We look among 10 crystals that contain indium for a mean nearest-neighbour distance of 2.44 Å, within 0.02 Å. The mean nearest-neighbour distance is computed for a single candidate at a time, using PBE in the unnamed plane-wave code.

For each candidate, the table shows its known mean atomic mass.

```
candidate           mean atomic mass (u)
Pr3InC (Pm-3m)                     109.9
In5AsP4 (R3m)                       77.3
Al3Ga4InAs8 (P3m1)                  67.1
Y2ScInN4 (I-4m2)                    49.2
GaInP2 (R3m)                        61.6
In2Au3 (P-3m1)                     164.1
In8Ni3Ag (P422)                    100.2
Ga3InBi4 (Cm)                      145.0
ScInO3 (P-3m1)                      41.6
Al3GaIn2As6 (P3m1)                  69.2
```

The choice follows a trend seen in earlier results for crystals that contain indium. In these crystals, the mean nearest-neighbour distance mostly rises with the mean atomic mass. A higher mean atomic mass usually means a larger mean nearest-neighbour distance. First up is Ga3InBi4, with a mean nearest-neighbour distance of 2.81 Å. The result is above the target. We turn to a crystal with a lower mean atomic mass: In5AsP4, at 77.3 u. Its result is 2.59 Å. That is too high. So the next crystal should have a lower mean atomic mass. We pick Y2ScInN4, with 49.2 u. It gives 2.33 Å. Fitting a straight line to the last two results gives a mean atomic mass of about 61.1 u. So GaInP2 is next, at 61.6 u. Its result is 2.43 Å. So the search has found its crystal. It took four runs.